# Finding the pressure that gives SiO2 (rutile) the wanted minimum direct gap

We want to find the pressure that brings the minimum direct gap of SiO2 (rutile) to 5.47 eV, within 0.02 eV. The minimum direct gap is calculated with PBEsol, using Quantum ESPRESSO 7.5. Runs are possible at 0, 2, 4 and 8 GPa and at no other setting.

At 0 GPa, the first calculation gives 5.37 eV.

The starting setting sat at the edge of what is available, and the value it produced is too low. That leaves only settings on one side. Running 2 GPa next gives 5.48 eV.

With this result inside the tolerance, the search for 5.47 eV is complete after two runs.